# Screening films that contain scandium for a target minimum direct gap

One at a time, candidates from 15 films that contain scandium are calculated with r2SCAN in the unnamed code, until one shows a minimum direct gap of 2.746 eV within 0.100 eV.

Earlier calculations give the mean nearest-neighbour distance of each candidate, as listed below.

```
candidate,crystal structure,film,mean nearest-neighbour distance (Å)
Y2Sc3AlN6(010),C2/m,9.7 Å,2.094
ScVO4(001),I4_1/a,10.6 Å,1.786
YSc2InN4(100),I-4m2,11.6 Å,2.230
Sc3AlN4(11-20),R-3m,7.7 Å,2.071
Sc4AlN5(010),Immm,8.9 Å,2.145
CuScO2(11-20),P6_3/mmc,4.8 Å,1.872
ScInSe2(11-20),R3m,3.8 Å,2.703
ScGa3C3(11-20),P-6m2,8.6 Å,2.005
ScZnAlO4(11-20),R3m,6.4 Å,1.879
ScPdSb(110),half-Heusler,8.9 Å,2.660
Sc2AlInN4(11-20),R-3m,4.7 Å,2.043
Sc2TiSiO7(010),Cm,4.3 Å,1.769
Y2ScAlO6(11-20),P-6m2,7.1 Å,1.964
ScGaCu2O4(11-20),P-3m1,7.7 Å,1.870
ScInS2(11-20),P6_3/mmc,9.2 Å,2.610
```

Earlier results for films that contain scandium show that those with a larger mean nearest-neighbour distance mostly have a smaller minimum direct gap. This guides the choice of the next candidate.

First, ScGaCu2O4(11-20) is calculated. Its minimum direct gap is 1.280 eV. That is too low, so a crystal with a smaller mean nearest-neighbour distance comes next: Sc2TiSiO7(010), whose mean nearest-neighbour distance is 1.769 Å. It gives 3.755 eV. Joining the last two results with a straight line points to a mean nearest-neighbour distance of roughly 1.810 Å. Of those left, ScVO4(001), at 1.786 Å, is nearest. It gives 2.788 eV. This is the crystal the search was looking for, found after three runs.